In this section I look among 9 crystals of three elements for one whose formation energy is -1.45 eV/atom, to within 0.06 eV/atom. Each candidate was calculated in turn with LDA, using SIESTA 5.4.2.

The following table summarises the mean nearest-neighbour distance of each candidate, taken from calculations carried out earlier.

```
candidate  structure  mean nearest-neighbour distance (Å)
Nb5CN4          R-3m                               2.1791
Ta3NbC4         C2/m                               2.2043
GaInSb2       P4/mmm                               2.9294
Cu2BrCl       Pmc2_1                               2.2929
TiSi2O6         C222                               1.6344
CuAuPd2         P3m1                               2.6246
LiSbTe2           C2                               2.9426
SiGe6Pb         Amm2                               2.4843
Zn2SbBr          R3m                               2.5743
```

In earlier results for crystals of three elements, the mean nearest-neighbour distance and the formation energy have mostly risen together, a larger mean nearest-neighbour distance going with a higher formation energy. I follow this trend in picking the next candidate.

For GaInSb2, the first candidate, I obtain 0.04 eV/atom.

This is too high, so I turned to a crystal with a smaller mean nearest-neighbour distance: Cu2BrCl, whose mean nearest-neighbour distance is 2.2929 Å. It gives -0.47 eV/atom.

As the value is too high, I went on to Nb5CN4, whose mean nearest-neighbour distance of 2.1791 Å is smaller. The calculation gives -1.44 eV/atom.

I stop here, since this crystal meets the target of -1.45 eV/atom.